Exercise: setting the maximum zone-centre phonon frequency without LO shift of LiCuO2 (C2/m) by changing the pressure

The goal is to find the pressure that brings the maximum zone-centre phonon frequency without LO shift of LiCuO2 (C2/m) to 656.1 cm⁻¹, with a tolerance of 0.5 cm⁻¹. Each run is a PET-OMAD-S+D3(BJ) calculation in UPET 0.3.1. Keep in mind that runs exist for 0, 2.5, 5 and 10 GPa only.

The calculation at 0 GPa comes out at 649.1 cm⁻¹. With 5 GPa, the next run gives 656.4 cm⁻¹. This is the only direction left, because the first run used the last setting at one end of the range and its value was too low. This is within the tolerance, so the search ends here. By interpolation, the setting for exactly 656.1 cm⁻¹ is about 4.79 GPa.